An electron affinity of 1.6 eV, within 0.1 eV, is the target of this search among 10 films with (100) faces. For each candidate, the electron affinity is obtained from a separate HSE06@PBE calculation in GPAW 26.7.0. The crystal structures used here had been relaxed beforehand with PBE. For each candidate, the band gap obtained in earlier calculations is shown below.

| candidate | crystal structure | film | band gap (eV) |
|---|---|---|---|
| ZrHfO4(100) | I-4m2 | 8.0 Å | 5.86 |
| KClO3(100) | Pnma | 13.8 Å | 6.91 |
| Al3As2N(100) | I-4m2 | 9.4 Å | 1.18 |
| Ga5AsP4(100) | Imm2 | 3.9 Å | 2.54 |
| MgZnF4(100) | – | 13 Å, F at the surface | 6.59 |
| Si3Sn(100) | Fmm2 | 8.1 Å, H-capped | 1.75 |
| Rb2S3(100) | Cmc2_1 | 7.6 Å | 2.69 |
| In6BiSb2AsP2(100) | – | 9 Å, Bi at the surface | 0.71 |
| BaClF(100) | P4/nmm | 4.4 Å | 6.89 |
| Si4GeSn(100) | Imm2 | 8.1 Å, H-capped | 1.58 |

Earlier results for films with (100) faces show that those with a larger band gap mostly have a smaller electron affinity. This is used to guide the choice of candidates.

The search starts with Si4GeSn(100), which gives 3.2 eV.

A larger band gap is sought in the next candidate because the last result lies above the target. This leads to ZrHfO4(100), with 5.86 eV, which gives 2.1 eV.

This result is above the target, so a crystal with a larger band gap is taken next: KClO3(100), whose band gap is 6.91 eV. It gives 0.7 eV.

From the last two results, a linear estimate points to a band gap of roughly 6.24 eV. Among those left, MgZnF4(100) is closest with 6.59 eV. It returns 4.3 eV.

The last result exceeds the target. A candidate with a larger band gap is therefore calculated: BaClF(100) (6.89 eV), which yields 1.6 eV.

The target is thereby met within the tolerance, and this crystal is taken as the one looked for.